# Screening films with (110) faces for a target ionisation energy

The task is to find, among 12 films with (110) faces, a crystal with an ionisation energy of 5.00 eV, within 0.05 eV. Candidates are calculated one at a time with LDA in Quantum ESPRESSO 7.5. The geometries used here had been relaxed with PBE.

Values of band gap for all candidates are available from previous calculations:

```
candidate      crystal structure                     film  band gap (eV)
Cd2TeSe(110)                   –   9 Å, Te at the surface           1.04
In2SbAs(110)                   –   9 Å, Sb at the surface           0.44
CsTlI2(110)                    –  11 Å, Tl at the surface           2.65
TaAlO4(110)                 C2/m                    3.6 Å           4.09
InP(110)             zinc blende                   12.6 Å           0.84
InAs(110)                      –   9 Å, As at the surface           0.66
Cd3TeSe2(110)                  –  13 Å, Te at the surface           0.71
MgO(110)               rock salt                   10.5 Å           2.05
ZnTe(110)            zinc blende                   13.1 Å           1.38
HfC(110)             zinc blende                    7.1 Å           0.28
PbSe(110)              rock salt                   13.2 Å           0.86
Al3PN2(110)               Cmc2_1                   10.1 Å           2.09
```

Earlier results for films with (110) faces show that a larger band gap mostly comes with a higher ionisation energy. This trend guides the choice of candidates.

Candidate 1 is ZnTe(110), and the result is 5.40 eV.

The value lies above the target, so PbSe(110), whose band gap is smaller at 0.86 eV, is calculated next. It gives 4.96 eV.

The result agrees with the target of 5.00 eV within the tolerance. The search ends with this crystal.